CaSn (Cmcm): the strain along [001] under uniaxial stress is sought at which the uniaxial stress equals −1.3 GPa within 0.1 GPa. Runs use PBE in GPAW 26.7.0. Runs are available only at -2, -1, +1 and +2 %.

Run 1 at +1 % yields 0.6 GPa. The last result was too high. Given that more stretching needs more tensile stress, −2 % is chosen next. It yields −1.3 GPa. This meets the target of −1.3 GPa within tolerance, so no further runs are needed.